Finding a target volume per atom among crystals of space group Cmmm that contain antimony

Using VASP 6.6.1 with PBE, candidates from 9 crystals of space group Cmmm that contain antimony are calculated one by one until one has a volume per atom of 37.4 Å³ within 0.5 Å³.

Known values of mean atomic mass for the candidates are as follows.

| candidate | mean atomic mass (u) |
|---|---|
| InSbTe2O2 | 87.30 |
| ScSbO4 | 38.45 |
| NbSb2O7F | 42.49 |
| InSbSe2O2 | 71.09 |
| La2SmNi2Sb7 | 116.49 |
| TaBi2SbO8 | 70.72 |
| InSbS2O2 | 55.45 |
| BaSb2 | 126.95 |
| BiSbTe2O2 | 102.99 |

Guiding the choice is a trend from earlier results for crystals of space group Cmmm that contain antimony: those with a higher mean atomic mass mostly have a larger volume per atom.

With InSbTe2O2 as the starting point, the result is 23.4 Å³. Too low. Turning to a higher mean atomic mass, the next candidate is BaSb2 (126.95 u), which gives 37.4 Å³. That matches the target of 37.4 Å³, so this is the crystal the search was looking for. Total: two runs.